# Searching over the biaxial strain in its plane for a target mean nearest-neighbour distance in MoSe2 (single layer)

We wish to determine the biaxial strain in its plane that brings the mean nearest-neighbour distance of MoSe2 (single layer) to 2.5363 Å, to within 0.0008 Å. The calculations are made in GPAW 26.7.0 with MS2. The calculations can be carried out only at the following settings: 0, +0.75, +1.5 and +2.25 %.

Our starting point is 0 %, which gives 2.5208 Å. The current value is too low. From physics we expect the following: stretching a crystal usually moves its atoms apart. Following this, we continue with +0.75 % and obtain 2.5259 Å. A linear estimate from the last two runs places the target near +2.28 %. The closest setting we can use is +2.25 %, and there the result is 2.5368 Å. The value agrees with the target of 2.5363 Å within the tolerance, which concludes the search after three runs.

All of the calculations described above are gathered below, listed in the order in which they were made.

```
strain (%),mean nearest-neighbour distance (Å)
0,2.5208
0.75,2.5259
2.25,2.5368
```